The question is simple: for which share of Ga replaced by Sn does the maximum gap near the Fermi level of Ga4AsP3 (Pmm2) come to 1.06 eV, within a margin of 0.04 eV? Calculations with PBE in GPAW supply the answer. Each structure had first been relaxed with LDA, a separate method from that used for the calculations themselves. Only certain settings are open to the calculations here, namely 0, 6.25, 12.5 and 25 %.

We begin at 6.25 %, which yields 1.25 eV.
That is too high, and a single run does not show which way to go, so a second is made at 12.5 %. It gives 1.07 eV.
The result is within the tolerance, so the search finishes after two runs.